The question here is at which pressure the lattice parameter c of SiO2 (P4_12_12) reaches 6.07 Å, within 0.05 Å. Calculations with SevenNet-l3i5 in SevenNet are used to answer it. Only the settings 0, 4, 8 and 12 GPa were available for the runs.

A first run is made at 0 GPa and gives 7.12 Å. It is known that pressure usually shortens the lattice parameters. With the present value too high, the next run therefore uses 8 GPa, which yields 6.28 Å. The last step went the right way but not far enough, so the next run is at 12 GPa, further on. It gives 6.10 Å. The tolerance is satisfied at this point, which concludes the search.